Setting the volume per atom of ScIn2AsP2 (P-6m2) by pressure

Sought here is the pressure at which ScIn2AsP2 (P-6m2) attains a volume per atom of 24.30 Å³, within 0.10 Å³, as calculated with PBE+D3(BJ) in GPAW. Only the following settings are available for the runs: 0, 1.5, 3 and 4.5 GPa.

The search begins at 0 GPa, which gives 26.97 Å³. So far the value is too high. Since pressure lowers the volume per atom, the next setting lies on the side that corrects this, and 1.5 GPa gives 25.82 Å³.

From a linear estimate through the last two runs, the target lies at about 3.5 GPa. The closest setting, 3 GPa, gives 24.99 Å³. The last two runs, joined by a straight line, point to about 4.2 GPa. Taking the nearest setting, 4.5 GPa, gives 24.33 Å³. With this, the search is complete after four runs.